Here the biaxial strain in its plane serves as the setting to be tuned. The goal is a band gap of 0.80 eV for SnSe (single layer), within 0.01 eV, as calculated with WC in PySCF 2.15.1. Structural relaxation preceded these calculations and was done with PBEsol. Each calculation must use one of the settings -2, -1, 0, +1 and +2 %. Settings outside this list are not available.

A first calculation is made at 0 %. It yields 0.73 eV. The result lies below the target. To find the direction, a second run follows at -1 %, giving 0.68 eV. A linear estimate puts the target at roughly +1.4 %. The nearest setting, +1 %, gives 0.80 eV. With this result, the target of 0.80 eV is met within the tolerance. The search is complete.